In this part I wanted to find out which of 13 films that contain lithium has an ionisation energy of 5.4 eV, within 0.1 eV. I calculated the ionisation energy for one candidate at a time with PBEsol in Quantum ESPRESSO 7.5.

I started from earlier calculations of the band gap, which I collected for all candidates in this table:

| candidate | crystal structure | film | band gap (eV) |
|---|---|---|---|
| Li3Al2GaO6(100) | C2/m | 4.3 Å | 2.32 |
| LiInSi2O6(001) | C2/c | 5.1 Å | 1.34 |
| Sr2LiReO6(100) | I4/m | 8.3 Å | 0.57 |
| LiZnN(110) | half-Heusler | 6.9 Å | 0.53 |
| LiAsSe2(110) | C2/m | 5.4 Å | 0.40 |
| LiSbBr2F2(100) | Pmn2_1 | 5.9 Å | 2.25 |
| LiSiNO(100) | Pca2_1 | 10.4 Å | 3.61 |
| LiInO2(110) | I4_1/amd | 9.2 Å | 1.68 |
| Li4NF(001) | I4_1/a | 4.9 Å | 0.83 |
| Li2Ag2BrCl3(11-20) | R3m | 5.7 Å | 2.52 |
| CaLiAlF6(11-20) | P312 | 5.0 Å | 6.26 |
| LiBr(001) | rock salt | 13.5 Å | 4.91 |
| RbNaLi2O2(100) | Pmn2_1 | 3.4 Å | 1.59 |

My choice was guided by a trend in earlier results for films that contain lithium: those with a larger band gap mostly also have a higher ionisation energy.

I started with LiZnN(110), which gave 2.9 eV. To bring the result up, I went to LiSiNO(100), which has a larger band gap (3.61 eV). Its result was 6.0 eV. From a linear estimate based on the last two results, the target should lie near a band gap of 3.01 eV. The closest remaining candidate was Li2Ag2BrCl3(11-20), at 2.52 eV, which gave 5.6 eV. Using the last two results for a linear estimate, I expected the target at a band gap of about 1.98 eV. Among the remaining crystals, LiSbBr2F2(100) with 2.25 eV was the nearest, and its result was 6.0 eV. The result of LiSbBr2F2(100) went against the trend I had assumed, which means the band gap does not explain everything. I continued with the remaining candidates. To bring the result down, I went to RbNaLi2O2(100), which has a smaller band gap (1.59 eV). Its result was 2.9 eV. This was too low, so I chose a crystal with a larger band gap next: LiInO2(110), whose band gap is 1.68 eV. It gave 5.5 eV. This crystal matches the target of 5.4 eV within the tolerance, which ended my search.